# Determination of the biaxial strain in the (0001) plane at which GaBP2 (P3m1) attains a specified density

Calculations with PBEsol in VASP 6.6.1 are used to establish the biaxial strain in the (0001) plane that gives GaBP2 (P3m1) a density of 3.67 g/cm³, to within 0.01 g/cm³. The available settings are restricted to 0, +1, +2 and +3 %.

The search is begun at 0 %, where 3.80 g/cm³ is found.

Because stretching a crystal usually lowers its density, a value that is too high indicates on which side the search should continue. Accordingly, +1 % is tried next, and 3.74 g/cm³ is obtained.

The last two runs, joined by a straight line, put the target at roughly +2.2 %. The run is made at +2 %, the nearest available setting, and gives 3.67 g/cm³.

The tolerance is met, and no further runs are needed. In all, three runs were made.